# A search of crystals that contain platinum for a given band gap

Which of 9 crystals that contain platinum reaches a band gap of 1.795 eV, within 0.100 eV? Candidates are calculated one after another with G0W0@PBE in VASP. Crystal structures were relaxed beforehand with r2SCAN.

The candidates, with their known mean atomic mass:

```
candidate    structure  mean atomic mass (u)
Cs2PtF6          P-3m1                  63.9
Hf2NiPtGe2       P-4m2                 126.0
Rb2Pt3S4          Fmmm                  98.3
PtRu            P4/mmm                 148.1
Cs2PtCl6         Fm-3m                  74.8
Rb2Pt3Se4         Fmmm                 119.1
Cs2PtC2          P-3m1                  97.0
Ti2NiPtGe2       P-4m2                  82.5
Rb2Pt3Se2S2       Fmm2                 108.7
```

Among crystals that contain platinum, a higher mean atomic mass has mostly gone with a smaller band gap in earlier results. The search uses this to choose candidates.

1. Candidate one, Hf2NiPtGe2, yields 0.706 eV.
2. Rb2Pt3Se2S2 follows, chosen for its lower mean atomic mass of 108.7 u. Result: 2.087 eV.
3. The last two results, joined by a straight line, point to a mean atomic mass of about 112.4 u. Next is Rb2Pt3Se4 (119.1 u): 1.851 eV.

The result lies within the tolerance, so the search stops at this crystal.